Here the share of As replaced by P is varied until the mean nearest-neighbour distance of CaAgAs (P-62m) lies within 0.0040 Å of 2.7576 Å. Every run uses r2SCAN and the program VASP. Only the settings 0, 33.3, 66.7 and 100 % can be computed. Intermediate values are not available.

At 66.7 % the calculation gives 2.7742 Å. We are above the target, but with only one point we cannot say which way to move. A run at 0 % gives 2.8329 Å.

A linear estimate from the last two runs puts the target at roughly 86 %. The nearest setting we can use is 100 %, and there the result is 2.7587 Å. This is within the tolerance, so the search stops here.